The search concerns 13 crystals that contain carbon. The aim is to find one with a density of 6.037 g/cm³ ± 0.400 g/cm³, calculating the candidates one at a time with PET-OMAD-S in UPET.

The candidates and their known mean atomic masses are listed here.

<table>
<tr><th>candidate</th><th>structure</th><th>mean atomic mass (u)</th></tr>
<tr><td>TaWC2</td><td>Pmm2</td><td>97.20</td></tr>
<tr><td>V2C</td><td>Pbcn</td><td>37.96</td></tr>
<tr><td>SiSn3C4</td><td>P-43m</td><td>54.03</td></tr>
<tr><td>Si3Pb2C5</td><td>R3m</td><td>55.87</td></tr>
<tr><td>Hf3Si5C8</td><td>P-4</td><td>48.25</td></tr>
<tr><td>HfMoC2</td><td>P-3m1</td><td>74.62</td></tr>
<tr><td>Ti8Mo4CN3</td><td>P-3m1</td><td>51.30</td></tr>
<tr><td>TiNb3Si2C6</td><td>P3m1</td><td>37.90</td></tr>
<tr><td>TaNbW2CN3</td><td>P4mm</td><td>86.95</td></tr>
<tr><td>CaCN2</td><td>R-3m</td><td>20.03</td></tr>
<tr><td>Si4Sn5C7</td><td>P3m1</td><td>49.37</td></tr>
<tr><td>ZrNbCN</td><td>R3m</td><td>52.54</td></tr>
<tr><td>Hf2CN</td><td>Pmmn</td><td>95.75</td></tr>
</table>

Earlier results for crystals that contain carbon show that those with a higher mean atomic mass mostly have a higher density. This guides the choice. The calculation for Ti8Mo4CN3, the first candidate, yields 6.627 g/cm³. The value lies above the target. Next comes Hf3Si5C8, which has a lower mean atomic mass, namely 48.25 u, and gives 6.551 g/cm³. A value above the target calls for a lower mean atomic mass. The choice is V2C, whose mean atomic mass is 37.96 u, and its result is 5.941 g/cm³. The target was 6.037 g/cm³. This crystal meets it within the tolerance, so the search stops here.